The goal is the biaxial strain in the (110) plane at which AuIrMo6 (Pm-3) has a volume per atom of 15.61 Å³, to within 0.02 Å³. Each run uses PET-OMAD-S in UPET. The available settings are 0, +1, +2 and +3 %. No others can be computed.

A first calculation at +3 % gives 15.75 Å³. So far the result is too high. We know that stretching a crystal usually gives it more volume. That points to +2 %, which gives 15.60 Å³. Close enough to the target of 15.61 Å³. The search ends after two runs. By interpolation, the exact target of 15.61 Å³ lies at about +2.07 %.